To find the strain along [1-100] under uniaxial stress at which La2FeBiO6 (R-3) attains a uniaxial stress of -2.18 GPa, within 0.20 GPa, we performed a series of PBEsol calculations with Quantum ESPRESSO. Since runs are possible only at -1.6, -0.8, +0.8 and +1.6 %, the answer is restricted to these values.

Starting at +1.6 %, we obtain 2.21 GPa. It is known that more stretching needs more tensile stress. As the current result was too high, this pointed to +0.8 % as the next setting, and the run there gave 1.13 GPa. From a linear estimate through the previous two runs, the target should lie at about -1.65 %. The closest setting that can be used is -1.6 %, and it gives -2.24 GPa. The result is thus within the tolerance, and the search concluded after three runs in total.